The question here is which biaxial strain in the (001) plane gives AlGaIn2N4 (Pc) a minimum direct gap of 1.80 eV, within 0.01 eV. We calculate the minimum direct gap with HSE06@PBE, using GPAW. Before these calculations, we relax the crystal structures with PBEsol. The calculations are possible at -1.6, -0.8, 0, +0.8 and +1.6 % and at no other setting.

We start at 0 % and obtain 1.99 eV. This is too high, and one run does not show which way to move, so we make a second run at +0.8 %. It gives 1.90 eV.

A linear estimate from the last two points puts the target at about +1.69 %. The closest setting available is +1.6 %, and it yields 1.80 eV. The result falls within the tolerance, so no further run is needed.